Here is a search problem. For NiCu3 (R-3m), at which biaxial strain in the (0001) plane does the density come to 9.078 g/cm³ within 0.020 g/cm³? The runs use MEAM in LAMMPS. Only the settings -2, -1, 0, +1 and +2 % are open to us, so we work with these.

As a starting point we take +1 %, which gives 8.834 g/cm³. The current value is too low, and stretching a crystal usually lowers its density. Both together point to -1 % as the next setting. Running it gives 9.077 g/cm³. That is within the tolerance of the target, so no further runs are needed.